Among 10 crystals that contain aluminium, one with an effective hole mass of 0.353 mₑ (tolerance 0.060 mₑ) is sought. Each candidate is calculated separately, PBEsol in SIESTA 5.4.2. Before the calculations, each structure was relaxed using LDA. The table lists the minimum direct gap of each candidate, taken from earlier calculations.

```
candidate          minimum direct gap (eV)
Al3BP4 (R3m)                           1.2
AlGa4As5 (Cm)                          1.0
Al5BPN5 (P3m1)                         1.6
Ga3AlN4 (P3m1)                         2.6
AlGa4InN6 (Cm)                         1.8
TaAlSi2O8 (I-4m2)                      4.3
Al3BAs4 (R3m)                          0.6
Al2GaInO6 (P-3m1)                      2.9
LaYAl2O6 (P-3m1)                       3.8
Sc3AlInN5 (R3m)                        1.6
```

The choice of candidates follows a trend seen earlier for crystals that contain aluminium. Those with a larger minimum direct gap mostly have a larger effective hole mass.

The first candidate is Ga3AlN4. Its effective hole mass comes out as 0.542 mₑ. Above target. Next is AlGa4InN6, with a smaller minimum direct gap of 1.8 eV: 0.483 mₑ. Too high, so a crystal with a smaller minimum direct gap is next: Al5BPN5 (minimum direct gap 1.6 eV). It gives 0.394 mₑ. That is within the tolerance around the target of 0.353 mₑ, so this crystal is the answer. The search took three runs.